Screening crystals that contain indium for a target effective hole mass

The task here is to pick out, from 12 crystals that contain indium, one with an effective hole mass of 0.228 mₑ to within 0.020 mₑ. The effective hole mass is calculated one crystal after another, using WC in GPAW. The geometries used here were relaxed with PBE first. Here is the minimum direct gap for each candidate, taken from earlier calculations.

| candidate | minimum direct gap (eV) |
|---|---|
| Al2Ga3InP6 (Pm) | 1.453 |
| Sc3InO6 (Cm) | 3.432 |
| YGa2InN4 (Cm) | 0.762 |
| Ga4InP5 (Imm2) | 1.118 |
| AlInP2 (R3m) | 1.321 |
| Ga2InAsP2 (I-4m2) | 0.452 |
| NbInC2 (P6_3mc) | 0.920 |
| Al2Ga3InN6 (Cm) | 1.663 |
| Al2InSbAs2 (Cm) | 0.515 |
| Ga3In2P5 (Imm2) | 0.808 |
| AlGa3In2N6 (Cm) | 0.964 |
| AlGaInP3 (P3m1) | 0.922 |

Past results on crystals that contain indium point one way. A larger minimum direct gap usually comes with a larger effective hole mass, and that helps decide what to try.

Candidate 1 is Al2Ga3InP6, with an effective hole mass of 0.392 mₑ. Too high. Going to a smaller minimum direct gap, I picked Ga4InP5 (1.118 eV), which gives 0.187 mₑ. A straight line through the last two results puts the target at a minimum direct gap of about 1.185 eV. Among the remaining candidates, AlInP2 comes nearest, at 1.321 eV. It gives 0.231 mₑ. Done. AlInP2 comes out at 0.231 mₑ, within range of 0.228 mₑ. That took three runs.